The task is to find the biaxial strain in the (100) plane that brings the minimum direct gap of GaIn3S4 (Cm) to 1.85 eV, within 0.04 eV. Calculations with TASK in VASP answer it. All structures have already been relaxed with r2SCAN+D3(BJ), and we use them as they are. We restrict the search to -2, 0, +1 and +2 %, since the setup allows runs at these settings only.

We start at +2 % and get 1.61 eV. At the outermost setting the first run gives a value that is too low. The remaining candidates all lie on one side, and the next run, with +1 %, gives 1.82 eV. This is within the tolerance, so the search ends.